For Sb (R-3m), the task is to tune the strain along [1-100] under uniaxial stress until the volume per atom is 29.696 Å³, within 0.008 Å³. Each setting is calculated with PBE+D3(BJ) in VASP. We can run the calculation at -1, -0.5, 0, +0.5 and +1 %, but not at settings between these values.

Our first calculation was done at +1 %. It gives 29.772 Å³.

Our current value was too high. Physics helps here: stretching a crystal usually gives it more volume. That fixes the side of the next setting, 0 %, and the run there gave 29.698 Å³. That meets the target of 29.696 Å³ within the tolerance, which ends the search after two runs.